**Searching crystals of three elements for a target density**

The aim is to find, among 9 crystals of three elements, one with a density of 2.885 g/cm³ to within 0.200 g/cm³. Each candidate was calculated in turn with LAK in VASP. Known values of the mean atomic mass for the candidates are as follows.

| candidate | mean atomic mass (u) |
|---|---|
| TaVO4 (I-4m2) | 49 |
| SiGeO4 (P2_1) | 27 |
| LiAlO2 (P3m1) | 16 |
| Ni5GeAs (P4/mmm) | 63 |
| Ti3GeO8 (P2) | 29 |
| WMoN2 (P-6m2) | 77 |
| In2BiP (R3m) | 117 |
| NbPO5 (C2/c) | 29 |
| YGaN2 (P4/mmm) | 47 |

Going by earlier results for crystals of three elements, candidates with a higher mean atomic mass should mostly have a higher density, so the choice is made on that basis.

Starting with TaVO4, we obtain 6.572 g/cm³. The value is too high, so the next candidate, SiGeO4, has a lower mean atomic mass (27 u). It yields 2.990 g/cm³. That identifies the crystal sought, and no further candidates are needed.